## Finding the biaxial strain in its plane at which ReMoSe4 (single layer) reaches a target density of states near the Fermi level

Using PBEsol in GPAW 26.7.0, we look for the biaxial strain in its plane that brings the density of states near the Fermi level of ReMoSe4 (single layer) to 0.475 states/eV per atom, within 0.004 states/eV per atom. Now, runs can be done at -1.5, -0.75, 0, +0.75 and +1.5 %, but not at any other setting.

First we try 0 %. That gives 0.422 states/eV per atom. That's below the target. Since one run can't tell us the direction, we add a run at -1.5 %, which gives 0.390 states/eV per atom. Wrong direction, so we turn around and try +0.75 %, which gives 0.446 states/eV per atom. The linear estimate from the last two runs is about +1.92 %. We take +1.5 %, as close as we can get, which gives 0.476 states/eV per atom. So we have hit the target of 0.475 states/eV per atom within the tolerance, and it took four runs in total.

The following table lists each of these runs, from the first one to the last.

\begin{tabular}{lr}
\hline
strain (\%) & DOS within 0.2 eV of the Fermi level (states/eV per atom) \\
\hline
0 & 0.422 \\
-1.5 & 0.390 \\
0.75 & 0.446 \\
1.5 & 0.476 \\
\hline
\end{tabular}